Searching films that contain aluminium for a target electron affinity

Which of 11 films that contain aluminium has an electron affinity of 3.84 eV, within 0.03 eV? Candidates were calculated one after another with PBEsol in GPAW 26.7.0. All calculations were performed on structures relaxed beforehand with r2SCAN. Earlier calculations provide the band gap for every candidate, as given below.

```
candidate        crystal structure    film  band gap (eV)
Al2Ga2AsP3(010)                 Cm   7.9 Å            1.3
AlP(11-20)                wurtzite  15.4 Å            1.8
AlGaIn2P4(010)                  Cm  10.1 Å            1.1
Al2GaSb3(010)                 Imm2  13.1 Å            0.6
AlIn2Sb2As(010)               Imm2  19.8 Å            0.3
AlIn2Sb3(010)                 Imm2  20.3 Å            0.6
AlIn2As3(010)                 Imm2  18.9 Å            0.7
Al2InBi2As(010)                 Cm   8.9 Å            0.8
AlInAsP(11-20)                P3m1   6.2 Å            1.2
Al3Ga2P5(010)                   Cm   3.9 Å            2.2
AlN(110)               zinc blende   9.3 Å            2.7
```

Earlier results for films that contain aluminium show that those with a larger band gap mostly have a smaller electron affinity, and this trend guided the choice of candidates.

For AlGaIn2P4(010), the first candidate, the calculated electron affinity is 4.33 eV. Next, Al3Ga2P5(010) was chosen for its larger band gap of 2.2 eV, since the previous value was too high. It yields 3.66 eV. Following the linear estimate of about 1.9 eV for the band gap, the next candidate was AlP(11-20) (1.8 eV), which yields 3.72 eV. With the value below the target, we turned to Al2Ga2AsP3(010), whose band gap is smaller at 1.3 eV, giving 4.16 eV. With the results in hand and the search rule applied, the wanted crystal is expected to have a band gap between 1.3 eV and 1.8 eV. Among the candidates not yet tried, none lies in that range, and the search therefore ends here. The closest value was found for AlP(11-20), namely 3.72 eV.